The question is at which strain along [11-20] under uniaxial stress the mean nearest-neighbour distance of SrIn2As2 (P6_3/mmc) reaches 2.791 Å, within 0.001 Å. We answer it with PBEsol calculations in VASP 6.6.1. For this question, only the settings -3.6, -2.4, -1.2 and 0 % are open to us in the runs.

We start at -1.2 % and obtain 2.781 Å. Known from physics: stretching a crystal usually moves its atoms apart. With the current value too low, the search moves to 0 % and obtains 2.791 Å. The result is within the tolerance, which completes the search. In total we made two runs.